The question was what pressure brings the lattice parameter a of CdS (zinc blende) to 5.707 Å, give or take 0.010 Å. I searched for the answer with PBE in VASP. Runs are possible only at 0, 2, 4 and 8 GPa.

At 0 GPa, the first result was 5.932 Å.
The last result was too high, and since pressure usually shortens the lattice parameters, 2 GPa was the sensible next setting. That run gave 5.865 Å.
A straight line through the last two runs reaches the target at about 6.7 GPa. The nearest setting I could use was 8 GPa, and it gave 5.711 Å.
That meets the target: at 8 GPa the value is 5.711 Å. It took three runs in all.